The aim of this search is an effective electron mass of 0.242 mₑ within 0.020 mₑ among 12 crystals of space group P3. The effective electron mass of each candidate was calculated individually with PBEsol in the unnamed plane-wave code. The table below gives the band gap of every candidate, taken from earlier calculations.

| candidate | band gap (eV) |
|---|---|
| SrAlGaGe2O8 | 3.32 |
| Ba2Al3InO8 | 2.88 |
| Al2Ga3InAsN5 | 1.31 |
| MgBe4CdTe6 | 2.02 |
| Sc3Al3Ga3In2BN12 | 1.72 |
| Sc3Al3Ga2In3BN12 | 1.28 |
| AlGaI6O18 | 3.12 |
| Ba2AlGa3O8 | 3.30 |
| Ba2Sc3GaO8 | 3.26 |
| Sc3Al3Ga2B4N12 | 1.84 |
| Ba2GaIn3O8 | 1.62 |
| Ba2ScAl3O8 | 3.74 |

Earlier results for crystals of space group P3 show that those with a larger band gap mostly have a larger effective electron mass. I used this to guide the choice of the next candidate.

1. The effective electron mass of Ba2ScAl3O8, the first candidate, is 0.455 mₑ.
2. Because this is too high, I picked Ba2Al3InO8 next, with a smaller band gap (2.88 eV). The calculation yields 0.460 mₑ.
3. Contrary to expectation, Ba2Al3InO8 ends up further from the target, a reminder that the band gap is not all that counts. I continued from this point. To bring the result down, I turned to Sc3Al3Ga3In2BN12, which has a smaller band gap of 1.72 eV. Its result is 0.249 mₑ.

That is within the tolerance of the target, and I stopped the search at this crystal.